**Which pressure yields the wanted volume per atom for HfPbO3 (cubic perovskite)**

Task: find the pressure at which the volume per atom of HfPbO3 (cubic perovskite) reaches 13.57 Å³, within 0.05 Å³. Calculations with r2SCAN in VASP 6.6.1 answer this. Runs are possible only at 0, 4, 8 and 16 GPa.

Run one: 8 GPa, giving 13.35 Å³.
Current value: too low. It is known that pressure lowers the volume per atom. Accordingly, 0 GPa comes next and gives 13.88 Å³.
By a linear estimate, the target lies near 4.7 GPa. The next run uses the nearest setting, 4 GPa, and returns 13.60 Å³.
Here the search ends, since the result is within the tolerance.